The task is to find, among 15 crystals of the Cu3Au type, a crystal with a maximum zone-centre phonon frequency without LO shift of 244 cm⁻¹, within 6 cm⁻¹. The maximum zone-centre phonon frequency without LO shift is computed for one candidate after another, using SevenNet-0 in SevenNet.

For each candidate, the volume per atom is known from earlier work. We list them here.

| candidate | volume per atom (Å³) |
|---|---|
| TiCo3 | 11.67 |
| InAg3 | 19.03 |
| Cu3Pt | 12.86 |
| GaRu3 | 13.96 |
| TaHg3 | 20.79 |
| GaCu3 | 12.53 |
| Ni3Sb | 12.91 |
| ThPt3 | 19.07 |
| Ni3Pt | 12.14 |
| Li3In | 18.61 |
| TiPt3 | 15.44 |
| NbCo3 | 12.15 |
| TiNi3 | 11.73 |
| TaAl3 | 15.96 |
| Al3Mo | 15.35 |

Earlier results for crystals of the Cu3Au type show a trend. Those with a larger volume per atom mostly have a lower maximum zone-centre phonon frequency without LO shift. We use this to guide the choice.

The first candidate is GaRu3. Its maximum zone-centre phonon frequency without LO shift comes out as 188 cm⁻¹. That value is too low. A smaller volume per atom should help, so we try TiCo3 (11.67 Å³). The result is 246 cm⁻¹. This lies within the tolerance. The search therefore stops at this crystal.